The task is to find the biaxial strain in the (11-20) plane that gives NaS (P6_3/mmc) a band gap of 1.052 eV. The result may differ from the target by 0.009 eV. Each run uses PBE+D3 in CP2K. The available settings are limited to -3, -1.5, 0 and +3 %.

A first calculation at -3 % yields 1.237 eV. With the starting setting at the edge of what is available and its result above the target, the search can only proceed in one direction. It moves to -1.5 %, where the calculation returns 1.219 eV.

The direction was right, but the step was too short. We go further, to 0 %. This gives 1.207 eV. The last step helped but did not go far enough. The next run, at +3 %, goes further. It gives 1.053 eV. The result falls inside the tolerance. The search is complete.